### How the thickness of a film with (110) faces was adjusted to set the band gap of AlP (zinc blende)

We searched for the thickness of a film with (110) faces at which AlP (zinc blende) had a band gap of 1.090 eV, allowing a deviation of 0.020 eV. All runs used PBE in GPAW 26.7.0. We could only run calculations at 5.8, 9.7, 13.6 and 17.5 Å, so we limited the search to these settings.

The first run, at 17.5 Å, gave 1.190 eV. We had started at one end of the range, and the result there was already too high. Because no setting lay further out on that side, the search could only continue in the other direction. The next run used 13.6 Å and returned 1.093 eV. This met the target of 1.090 eV within the tolerance, so we stopped.